At which strain along [100] under uniaxial stress does the volume per atom of Al13Os4 (C2/m) come to 15.604 Å³? The tolerance is 0.010 Å³. Runs are done with PBE in VASP. Calculations can be done for -1.5, -0.75, 0, +0.75 and +1.5 % and for no other settings.

Run 1, at 0 %: 15.549 Å³.

Stretching a crystal usually gives it more volume. The value so far is too low. So +0.75 % is tried next. It gives 15.611 Å³.

This is close enough. The search is complete after two runs.